# Search over the biaxial strain in the (0001) plane for a specified volume per atom in ScGaIn2O6 (R3)

For ScGaIn2O6 (R3), we look for the biaxial strain in the (0001) plane giving a volume per atom of 11.81 Å³, accepting results within 0.04 Å³. The calculations use MACE-MPA-0 in MACE. The permitted settings are fixed at -3, -1.5, 0, +1.5 and +3 %, and no other values can be requested.

The first run, at 0 %, gives 12.02 Å³.

At this point the result is too high. It is known that stretching a crystal usually gives it more volume, so the search moves to -1.5 %, obtaining 11.82 Å³. The result is close enough to 11.81 Å³, and the search stops here after two runs.